Aim: find among 13 films that contain nickel one whose net spin moment per atom is 1.744 μB, within 0.060 μB. Candidates are run one by one with WC in SIESTA 5.4.2. The crystal structures had been relaxed beforehand with PBEsol. Earlier calculations give the following values of density of states near the Fermi level for the candidates.

```
candidate       crystal structure                    film  DOS within 0.2 eV of the Fermi level (states/eV per atom)
Fe5Co4Ni(110)              P4/mmm                   7.9 Å                                                      0.687
MnNi3(111)                      –  8 Å, Ni at the surface                                                      1.133
Fe2CoNi(110)               P4/mmm                   6.1 Å                                                      0.905
FeNi2(110)                 I4/mmm                   8.7 Å                                                      0.928
NiPd(001)                    C2/m                  13.0 Å                                                      1.554
Ni3Pd(110)                   Pmmm                   6.2 Å                                                      1.792
CoNi(110)                  P4/mmm                   8.6 Å                                                      1.298
Fe2NiPt(110)                 Pmmm                   4.2 Å                                                      1.063
Fe2Ni3Pt(110)              P4/mmm                   5.4 Å                                                      1.214
CoNi4(001)                   C2/m                  10.5 Å                                                      1.494
CoNi2Cu(110)                 Pmm2                   8.0 Å                                                      1.204
Mn2Co3Ni3(111)                  –  8 Å, Co at the surface                                                      1.224
FeCo2Ni(100)                I-4m2                   3.5 Å                                                      1.294
```

Among films that contain nickel, a higher density of states near the Fermi level has mostly gone with a smaller net spin moment per atom in earlier results. The search uses this as a guide. Starting with Fe2CoNi(110): 2.032 μB. Above target, hence a candidate with a higher density of states near the Fermi level: Fe2NiPt(110), with 1.063 states/eV per atom, giving 1.717 μB. That is the one. Two runs in all.